Suppose we need the band gap of Li2O (Pnma) to be 3.84 eV, within 0.02 eV. We find the thickness of a film with (001) faces that achieves this by calculating with HSE06 in the unnamed plane-wave code at one setting after another. The available settings are 5.8, 8.7, 11.7 and 14.6 Å. Any answer therefore has to be one of these values.

A first run at 14.6 Å returns 3.91 eV.

We started at the edge of the range of settings. That result was too high, which left only the settings on one side as candidates. Of these, 11.7 Å came next, with a result of 3.89 eV.

We are closer but not there yet. Continuing in the same direction to 5.8 Å, we find 3.59 eV.

The results at 5.8 Å and 11.7 Å bracket the target. A run at 8.7 Å, between the two, gives 3.83 eV.

This result meets the target within the tolerance, so we stopped the search at this point.